# Which of the films with (001) faces has the wanted electron affinity

This search covers 12 films with (001) faces. The target electron affinity is 2.1 eV, with a tolerance of 0.1 eV. One candidate at a time is calculated with r2SCAN+D4, using VASP. The crystal structures had been relaxed beforehand with a different method, PBEsol.

The table below gives the band gap for each candidate. These values come from earlier calculations.

| candidate | crystal structure | film | band gap (eV) |
|---|---|---|---|
| InS(001) | Pnnm | 7.9 Å | 1.638 |
| Al2O3(001) | C2/m | 10.9 Å | 3.518 |
| KI(001) | – | 10 Å, K at the surface | 4.765 |
| Cs2KI3(001) | – | 10 Å, Cs at the surface | 4.412 |
| Rb2KI3(001) | – | 10 Å, Rb at the surface | 4.716 |
| KNa2I3(001) | – | 10 Å, Na at the surface | 4.259 |
| BaCl2(001) | – | 9 Å, Cl at the surface | 6.016 |
| SiO2(001) | P4_32_12 | 5.3 Å | 3.993 |
| Ba2ICl3(001) | – | 9 Å, I at the surface | 4.785 |
| Sr4H7Br(001) | – | 14 Å, Br at the surface | 3.751 |
| Sr4H7F(001) | – | 14 Å, F at the surface | 3.558 |
| Sr4H7Cl(001) | – | 14 Å, Cl at the surface | 3.727 |

Within films with (001) faces, crystals with a larger band gap mostly show a smaller electron affinity. This comes from earlier results. It guides which candidate we try.

1. The search begins with Sr4H7Br(001), which gives 2.4 eV.
2. The value lies above the target. So the next candidate should have a larger band gap. We take SiO2(001), whose band gap is 3.993 eV. The result is 4.1 eV.
3. The result for SiO2(001) moved away from the target. This goes against the rule of thumb. So the band gap is not all that counts. The search goes on. Since the result is too high, the next candidate has a larger band gap. It is BaCl2(001), whose band gap is 6.016 eV. The calculation gives 1.2 eV.
4. Since the result is too low, the next candidate has a smaller band gap. It is KI(001), whose band gap is 4.765 eV. The calculation gives 1.2 eV.
5. This result is too low. A crystal with a smaller band gap is tried next. That is KNa2I3(001), with a band gap of 4.259 eV. It gives 2.2 eV.

The result lies within the tolerance. So this is the crystal sought.